## A target estimated Vickers hardness among crystals that contain antimony

There are 12 crystals that contain antimony to choose from. We look for one with an estimated Vickers hardness of 3.10 GPa, within 0.09 GPa, calculating one candidate at a time with PET-OMAD-S in UPET. Previous calculations supply the formation energy for all candidates. They are listed below.

```
candidate      structure  formation energy (eV/atom)
Al3In2Sb2P3           Cm                       -0.24
Ga3In2Sb2As3        Imm2                       -0.17
Al2In4Sb2AsP3         Cm                       -0.21
Al3SbAs2            P3m1                       -0.30
Al4Sb3P             Amm2                       -0.18
In5Sb4P              R3m                       -0.07
In3SbP2             P3m1                       -0.11
Al2GaSbAs2          P3m1                       -0.26
AlGaIn4Sb6          P3m1                       -0.07
Ga4SbPN2           I-42m                       -0.07
GaIn4Sb5             R3m                       -0.07
Ga7Sb3AsP3            R3                       -0.24
```

Among crystals that contain antimony, a higher formation energy has in earlier results mostly gone together with a lower estimated Vickers hardness. The search draws on this tendency.

A first calculation for Al3In2Sb2P3 gives an estimated Vickers hardness of 4.55 GPa.

The result exceeds the target. We therefore turn to Ga3In2Sb2As3, whose formation energy of -0.17 eV/atom is higher. Its value is 3.79 GPa.

By a linear estimate from the last two results, the target corresponds to a formation energy near -0.11 eV/atom. The closest remaining candidate is In3SbP2 (-0.11 eV/atom), which yields 3.66 GPa.

Too high a result points to a crystal with a higher formation energy. The choice is In5Sb4P, with -0.07 eV/atom. It yields 3.07 GPa.

This meets the target of 3.10 GPa within the tolerance. The crystal sought has been found after four runs.